We sought the pressure at which the lattice parameter a of VZn4N4 (P-43m) reaches 4.671 Å, within 0.004 Å, using PBEsol calculations in VASP 6.6.1. Only the settings 0, 2.5, 5 and 10 GPa are accessible in the present set of runs.

Starting from 0 GPa, we obtain 4.695 Å. At this stage the result was too high. It is known that pressure usually shortens the lattice parameters, so 2.5 GPa was chosen next, giving 4.672 Å. The result agrees with the target of 4.671 Å within the tolerance, so the search stopped here.